## Tuning the mean nearest-neighbour distance of NbAlPb2O6 (P4/mmm) by biaxial strain in the (100) plane

I want to know at what biaxial strain in the (100) plane the mean nearest-neighbour distance of NbAlPb2O6 (P4/mmm) comes to 2.0900 Å, within 0.0010 Å, and I determine this from PET-OMAD-S calculations run in UPET. For this check, calculations are possible at -1, 0, +1 and +2 % only, and I cannot add intermediate settings.

My first setting was +2 %, which gives 2.0958 Å.

Status: the value is too high. From physics, stretching a crystal usually moves its atoms apart. I therefore ran +1 % next, which returned 2.0903 Å.

This value is acceptable, and I stopped the search.